Finding the biaxial strain in the (0001) plane that gives BaCa2F6 (P-3m1) a chosen volume per atom

For BaCa2F6 (P-3m1), the volume per atom should reach 14.75 Å³, within 0.03 Å³. The task is to find the biaxial strain in the (0001) plane at which this happens. Each run is a PET-OMAD-S+D3(BJ) calculation in UPET 0.3.1. The calculations can only be done at -1.6, -0.8, 0, +0.8 and +1.6 %.

At 0 %, the first run gives 14.98 Å³. So far the result is too high. Since stretching a crystal usually gives it more volume, the next setting should be −1.6 %. The run with −1.6 % gives 14.74 Å³. This result is within the tolerance of the target. The search ends here. Between the runs, an interpolation puts exactly 14.75 Å³ at about −1.533 %.